At which share of Y replaced by La does the Young's modulus of YAs (rock salt) reach 110.13 GPa, within 2.00 GPa? I answer this with PBEsol calculations in VASP 6.6.1. Keep in mind that the calculations cover just 0, 25, 75 and 100 %. Values in between were not computed.

My first run, at 25 %, gives 124.52 GPa.

This is too high, and one run does not tell me which way to go. So I make a second run at 0 %, which gives 135.46 GPa.

A straight line through the last two runs reaches the target at about 58 %. The nearest setting available is 75 %, and it gives 109.41 GPa.

At 75 % I get 109.41 GPa, which meets the target of 110.13 GPa. The search took three runs.